The mean nearest-neighbour distance of ZnCoO2 (Cm) as a function of biaxial strain in the (001) plane

At which biaxial strain in the (001) plane does the mean nearest-neighbour distance of ZnCoO2 (Cm) reach 1.9163 Å, within 0.0009 Å? We answered this with calculations using PBEsol in VASP. The available runs are restricted to -2.25, -1.5, -0.75 and 0 %, and intermediate settings were not computed.

We started at 0 %, which gives 1.9288 Å. So far the result is too high. Because stretching a crystal usually moves its atoms apart, the search continued with -1.5 % and obtained 1.9183 Å. The change was in the right direction but too small, and the next run, at -2.25 %, goes further. It gives 1.9139 Å. No setting meets the tolerance. The target of 1.9163 Å lies between the results at the neighbouring settings -2.25 % and -1.5 %, but neither is close enough. The nearest is -1.5 %, with 1.9183 Å, and a straight line between the two results reaches the target at about -1.84 %.